This memo tracks a search over 11 crystals of space group R3m. Target minimum direct gap: 0.554 eV, within 0.100 eV. Runs use optB86b-vdW in VASP 6.6.1, one crystal at a time.

The candidates and their volume per atom, as found in earlier calculations, are as follows.

```
candidate	volume per atom (Å³)
NaSeCN	21.279
WTeS	21.225
GeSnP2	27.169
Al2TeSe	28.071
Mg2Hg3SeS4	25.536
Mg2Zn3SeS4	21.559
NaCSN	19.269
AlInP2	23.165
GeS	20.275
AlInAs2	25.960
ZnSnTe2	32.903
```

The choice follows a trend seen in earlier results. For crystals of space group R3m, those with a larger volume per atom mostly have a smaller minimum direct gap. The first run is on GeSnP2. It gives 0.881 eV. Too high, so we look for a larger volume per atom. Al2TeSe has 28.071 Å³. It gives 1.249 eV. For Al2TeSe the result moved away from the target. The volume per atom is a rough guide only. We continue. Being above the target, this points to a larger volume per atom, so we try ZnSnTe2 at 32.903 Å³. It yields 0.584 eV. This is the crystal that was looked for. The search ends after three runs.